# Locating the biaxial strain in the (0001) plane at which Mn2Sn (P6_3/mmc) reached the desired strain normal to the plane

Calculations with PET-OMat-S in UPET were made to find at which biaxial strain in the (0001) plane the strain normal to the plane of Mn2Sn (P6_3/mmc) would come to 0.397 %, with a tolerance of 0.040 %. Calculations could be performed at -2, -1, +1 and +2 %, and at these settings alone.

Starting at +2 %, the calculation gave -0.410 %. The current result was too low. As a crystal that is stretched in a plane usually gets thinner across it, the setting was moved to -1 %, where the value came out at 0.219 %. A straight line through the two most recent runs met the target at roughly -1.8 %. Since -2 % was the nearest available setting, it was taken next. It gave 0.378 %. Since the value was within the tolerance, the search concluded, having required three runs in all.